Progress report: searching crystals of space group C2/m for a given volume per atom

This search covers 9 crystals of space group C2/m. The target is a volume per atom of 31.0 Å³, with a tolerance of 0.6 Å³, and I calculate the candidates singly with PBE in VASP. The mean atomic mass of each candidate is already known and is listed below.

```
candidate     mean atomic mass (u)
Mn4Fe11Mo2C5                  49.4
Sr2HfTiO6                     49.8
Y4NbBi2SbS14                  65.3
Na2VNiO4                      27.5
Na2VPtO4                      44.5
Fe5CoNi4                      57.3
TbMn2Al9Fe                    43.7
Ta2S5                         74.6
Pb2SO5                        65.8
```

Among crystals of space group C2/m, earlier results show that a higher mean atomic mass mostly goes with a larger volume per atom. I let this guide which candidate to try. I started with TbMn2Al9Fe. Its volume per atom comes out as 15.1 Å³. The value is too low. So the next pick is Pb2SO5, whose mean atomic mass is higher, at 65.8 u. It gives 16.6 Å³. Since the result is too low, I moved to Ta2S5, whose mean atomic mass is higher at 74.6 u. The result is 31.1 Å³. This is the crystal I was looking for, so the search ends after three runs.